Matching a wanted band gap within crystals that contain strontium

Which of 15 crystals that contain strontium has a band gap of 1.687 eV, within 0.100 eV? To find out, I calculated the band gap with r2SCAN in GPAW 26.7.0 for one candidate after another. Earlier calculations give the formation energy for all candidates. I list them below.

```
candidate     structure  formation energy (eV/atom)
Sr2ZrHfO6          P4mm                      -3.585
Sr3Zr3In2C2       P-4m2                      -0.167
Sr2FeSnO6         Fm-3m                      -2.304
SrSn2PbO6         Fm-3m                      -2.006
Sr2CuS3            Immm                      -1.677
SrPbPBr            Pmm2                      -0.972
Sr2ZrTiO6          P4mm                      -3.491
SrGa2Te4           Cccm                      -0.900
Sr2S3            I4_1md                      -1.885
BaSrPb6           Fm-3m                      -0.457
BaSrCd4As4        P-3m1                      -0.788
Cs3Sr        Cu3Au type                       0.136
Sr2NiTeO6          Immm                      -1.961
BaSr2Sn3O9        P-3m1                      -2.454
SrGaCu2            R-3m                      -0.277
```

Among crystals that contain strontium, the earlier calculations mostly pair a higher formation energy with a smaller band gap. I applied this rule only to crystals that contain strontium when choosing the next candidate.

For the first candidate, BaSrPb6, I obtained 0.000 eV.

That is too low, so I moved to a crystal with a lower formation energy: Sr2NiTeO6, at -1.961 eV/atom. It gave 1.641 eV.

Since this result is within the tolerance, I stopped here. This is the crystal the search was for.